For PbBr2 (Cmce), we search for the number of layers that gives a band gap of 3.101 eV within 0.010 eV, using r2SCAN in VASP 6.6.1. Before these calculations, we relax all crystal structures with rev-vdW-DF2. The data set contains runs at 1, 2, 3 and 4 layers only.

We start at 4 layers and obtain 2.990 eV.
A value that is too low at the outermost setting leaves only one direction open. The search therefore tries 2 layers next and obtains 3.103 eV.
This value falls within the tolerance of the target, so the search ends here after two runs.